Using PBEsol in the unnamed plane-wave code, we calculate the shear modulus of 10 crystals that contain barium one by one until a value of 29.37 GPa, within 4.00 GPa, is found.

The following table gives the formation energy for each candidate. All values come from earlier calculations.

| candidate | structure | formation energy (eV/atom) |
|---|---|---|
| BaHgO2 | R-3m | -1.685 |
| Ba2Ti3PbO9 | P-3m1 | -2.937 |
| Ba2TiRuO6 | Fm-3m | -2.569 |
| Ba3MoO6 | C2/m | -2.638 |
| Ba2TaInO6 | P4/mmm | -2.708 |
| BaSrCu2S2F2 | P4mm | -2.113 |
| BaZrSe3 | Pnma | -1.686 |
| Ba2TaGaO6 | P4/mmm | -2.805 |
| Ba2HfNbO6 | P4/mmm | -3.174 |
| Ba3Ti2TaO9 | Cmmm | -3.183 |

Earlier results for crystals that contain barium show that those with a higher formation energy mostly have a lower shear modulus. We use this to guide the choice among the candidates.

We begin with Ba2Ti3PbO9, whose shear modulus comes out at 109.35 GPa. We are above the target, so a crystal with a higher formation energy comes next. For BaZrSe3, with -1.686 eV/atom, the value is 27.68 GPa. This crystal therefore meets the target of 29.37 GPa within the tolerance, and the search ends after two runs.